### Finding the biaxial strain in the (11-20) plane that gives SiC (P6_3mc) a chosen mean nearest-neighbour distance

The aim here is to find the biaxial strain in the (11-20) plane at which the mean nearest-neighbour distance of SiC (P6_3mc) comes to 1.8962 Å, within 0.0020 Å. Each step is an EDIP calculation run in LAMMPS. Calculations are available only at -1.6, -0.8, 0, +0.8 and +1.6 %, so the answer has to be one of these settings.

The search opens with a run at 0 %, which gives 1.8890 Å.
The value so far is too low. Since stretching a crystal usually moves its atoms apart, the next setting to try is +1.6 %, which gives 1.8971 Å.
This lies within the tolerance, so 1.8962 Å counts as reached after two runs in total.